We want to find, among 9 crystals of space group R3m that contain molybdenum, one whose formation energy is -0.150 eV/atom to within 0.030 eV/atom. Each candidate is calculated in turn with PBEsol in the unnamed plane-wave code. The table below lists the volume per atom of each candidate, taken from earlier calculations.

| candidate | volume per atom (Å³) |
|---|---|
| WMoGe | 15.579 |
| MoGeC2 | 12.338 |
| TaNbMoC2 | 12.157 |
| VMoC2 | 11.809 |
| WMoC | 12.186 |
| ZrNb2Co7Mo3 | 12.943 |
| CrMo2Si2N5 | 8.732 |
| WMoSi | 14.778 |
| Zr2VMo2N5 | 10.404 |

Earlier results for crystals of space group R3m that contain molybdenum show that those with a larger volume per atom mostly have a higher formation energy. This guides the choice of the next candidate.

1. The first candidate is CrMo2Si2N5, and its formation energy comes out as -0.472 eV/atom.
2. The result is too low. Following the rule of thumb, we pick Zr2VMo2N5, which has a larger volume per atom of 10.404 Å³, and obtain -1.073 eV/atom.
3. With Zr2VMo2N5 the result moved away from the target, so the volume per atom does not account for everything. Being below the target, this points to a larger volume per atom, so we try ZrNb2Co7Mo3 at 12.943 Å³. It yields -0.160 eV/atom.

This settles the question: ZrNb2Co7Mo3 gives -0.160 eV/atom, close enough to -0.150 eV/atom, after three runs.